For HfTiO4 (C2/m), we search for the biaxial strain in the (001) plane that brings the mean nearest-neighbour distance to 1.9336 Å. A result within 0.0020 Å counts as a match. The method is SevenNet-l3i5, and the program is SevenNet 0.13.0. Only the following settings are possible for the runs: 0, +1.5, +3 and +4.5 %.

The first result, at 0 %, is 1.9202 Å.

It is known that stretching a crystal usually moves its atoms apart. The current value is too low, so the next setting was +1.5 %. This run gave 1.9335 Å. This result is within the tolerance. The search took two runs in total.